Worked example: which biaxial strain in the (001) plane yields the wanted in-plane stress for TiGa (P4/mmm)

The task is to find the biaxial strain in the (001) plane that brings the in-plane stress of TiGa (P4/mmm) to −2.594 GPa, within 0.500 GPa. Each run is a calculation with r2SCAN in VASP. Runs are possible only at the settings -2.4, -1.2, +1.2 and +2.4 %.

At +2.4 %, the calculation gives 4.250 GPa.
The value so far is too high. We know that more stretching needs more tensile stress. This tells us which side to search. The next setting is −1.2 %, and it gives −2.441 GPa.
The value matches the target within the tolerance. The search is complete after two runs.